For LaCd (CsCl type), we search for the pressure that gives a lattice parameter a of 3.82 Å within 0.01 Å. The calculations use PET-OMAD-S in UPET 0.3.1. Calculations are possible at 0, 1, 2 and 3 GPa and at no intermediate or further settings.

The search begins at 3 GPa, where the result is 3.80 Å.

The current result is too low. It is known that pressure usually shortens the lattice parameters. The search accordingly steps to 2 GPa, where the value becomes 3.82 Å.

With this value inside the tolerance, no further run is needed.